This page records a search for the biaxial strain in the (001) plane that gives Si5GeN8 (Pm) a minimum direct gap of 4.17 eV, within 0.02 eV. All runs were made with PBE in GPAW. Prior to these calculations, the structures were relaxed with PBEsol. Runs may be carried out at -2, -1, 0, +1 and +2 %, and at no other settings.

A first run at 0 % gives 4.27 eV. This lies above the target. To see which way to go, a second run is made at +2 %, which gives 4.03 eV. The last two runs are joined by a straight line, which meets the target at about +0.8 %. The nearest setting, +1 %, gives 4.16 eV. The target of 4.17 eV is reached within the tolerance. No further settings were tried.